**Choice of biaxial strain in the (0001) plane for a target mean nearest-neighbour distance in Ti2CN (R-3m)**

The task in this entry is to find the biaxial strain in the (0001) plane at which the mean nearest-neighbour distance of Ti2CN (R-3m) comes to 2.142 Å, with a tolerance of 0.002 Å. I use GFN1-xTB in tblite. Only the settings 0, +1, +2 and +3 % are open to calculation.

The run at +1 % comes first and gives 2.127 Å. I next try +3 %, because the current value is too low and stretching a crystal usually moves its atoms apart. The run gives 2.146 Å. The results at +1 % and +3 % fall on either side of the target. A run at +2 %, in between, gives 2.136 Å. The target of 2.142 Å lies between the results for +2 % and +3 %, which are neighbouring settings, but neither result is within the tolerance. The closest is +3 %, with 2.146 Å. A straight line between the two results reaches the target at about +2.6 %.

Below, in order of execution, are all the runs covered in this entry.

| strain (%) | mean nearest-neighbour distance (Å) |
|---|---|
| 1 | 2.127 |
| 3 | 2.146 |
| 2 | 2.136 |